One of 9 crystals that contain hydrogen is to be identified whose Debye temperature comes to 327.2 K, within 20.0 K. The candidates are calculated in turn with PET-OMAD-S in UPET.

The following table lists the candidates together with their volume per atom, taken from earlier calculations.

```json
[
  {"candidate": "BaAlSiH", "structure": "P3m1", "volume per atom (Å³)": 20.358},
  {"candidate": "MgH2", "structure": "rutile", "volume per atom (Å³)": 10.028},
  {"candidate": "SrHCl", "structure": "P6_3/mmc", "volume per atom (Å³)": 19.187},
  {"candidate": "Mg2AsH", "structure": "P4/mmm", "volume per atom (Å³)": 16.028},
  {"candidate": "Li4H3I", "structure": "Pm-3m", "volume per atom (Å³)": 15.695},
  {"candidate": "Sr2FeH6", "structure": "Fm-3m", "volume per atom (Å³)": 10.967},
  {"candidate": "AlHO2", "structure": "Pmn2_1", "volume per atom (Å³)": 7.011},
  {"candidate": "NaLi3H4", "structure": "Pm-3m", "volume per atom (Å³)": 9.658},
  {"candidate": "K4H3Cl", "structure": "Pm-3m", "volume per atom (Å³)": 25.860}
]
```

For crystals that contain hydrogen, previous calculations indicate that the Debye temperature is mostly lower where the volume per atom is larger. The candidates are selected on this basis. The first candidate is MgH2, whose Debye temperature comes out as 701.6 K. Too high a result calls for a larger volume per atom. The candidate BaAlSiH, at 20.358 Å³, gives 367.5 K. Since the value is too high, the search moves to a larger volume per atom and takes K4H3Cl (25.860 Å³), which yields 288.9 K. The three runs made did not yield the wanted crystal. Its volume per atom is expected to lie between 20.358 Å³ and 25.860 Å³, an estimate based on the results so far and on the rule that directed the search. Every untried candidate lies outside this interval. The closest value obtained was 288.9 K, for K4H3Cl.